Searching crystals of space group Pm-3m that contain carbon for a chosen density

There are 11 crystals of space group Pm-3m that contain carbon to choose from. We want one whose density is 8.89 g/cm³, to within 0.30 g/cm³. The density is calculated for each candidate in turn, with SevenNet 0.13.0 at the SevenNet-l3i5 level.

We list the mean atomic mass of each candidate, which is already known.

\begin{tabular}{lr}
\hline
candidate & mean atomic mass (u) \\
\hline
Sc3InC & 52.34 \\
ScRh3C & 73.14 \\
Mn3GaC & 49.31 \\
Ta4CN3 & 97.23 \\
Sc3AlC & 34.77 \\
La3AlC & 91.14 \\
Ti4C3N & 30.19 \\
Hf4C3N & 95.50 \\
Ti3InC & 54.09 \\
Zr4C3N & 51.87 \\
ZnFe3C & 48.99 \\
\hline
\end{tabular}

In earlier results for crystals of space group Pm-3m that contain carbon, candidates whose mean atomic mass is higher mostly have a density that is higher. We rely on this when choosing.

1. The search begins with Ti4C3N, which gives 4.96 g/cm³.
2. This is too low. So we pick a crystal with a higher mean atomic mass: Ti3InC, at 54.09 u. It gives 5.85 g/cm³.
3. Too low. We move to a higher mean atomic mass and try ScRh3C (73.14 u). The result is 8.77 g/cm³.

This crystal matches the target within the tolerance. The search is done.